The question addressed here was at which strain along [11-20] under uniaxial stress the uniaxial stress of YHSe (P-6m2) would equal −2.5 GPa to within 0.4 GPa. It was answered with PET-OMAD-S+D3(BJ) calculations in UPET. The grid of settings comprised -2.4, -1.2, +1.2 and +2.4 % only.

The search began at −2.4 %, where the value was −4.5 GPa. The value obtained so far was too low. Since more stretching needs more tensile stress, the next run used −1.2 %, which gave −2.2 GPa. With this result inside the tolerance, the search ended.